Finding the strain along [100] under uniaxial stress that gives Si2GeN4 (Imma) a target band gap

For Si2GeN4 (Imma) we ask which strain along [100] under uniaxial stress gives a band gap of 3.937 eV within 0.010 eV. The answer comes from a series of PBE0@PBE calculations carried out in GPAW 26.7.0. The crystal structures were relaxed beforehand with a different method, PBEsol. Our choice is restricted to -1.2, 0, +1.2 and +2.4 %, because these are the only settings at which a run can be done.

Our first calculation is at 0 %. It gives 3.861 eV. The value is below the target, but one run does not show the direction. So we try +2.4 %, which gives 3.735 eV.

The linear estimate from the two latest results is about -1.4 %. The closest setting to that is -1.2 %, which gives 3.943 eV. This is close enough to 3.937 eV, so the search is complete after three runs.